The question addressed here is what pressure gives SrSe (rock salt) a minimum direct gap of 3.715 eV, allowing a deviation of 0.010 eV. It is answered by calculations with HSE06@PBE in GPAW. The crystal structures used here had previously been relaxed with r2SCAN. Runs can be carried out at 0, 2, 4 and 8 GPa and at no other settings.

The search begins at 0 GPa, where the result is 3.787 eV. The value from the first run, taken at an end of the range, was too high. Since the search cannot go further in that direction, it proceeds to 2 GPa, where the value is 3.712 eV. The tolerance is satisfied with this run, which concludes the search after two runs. An interpolation between the runs places the exact target of 3.715 eV near 1.92 GPa.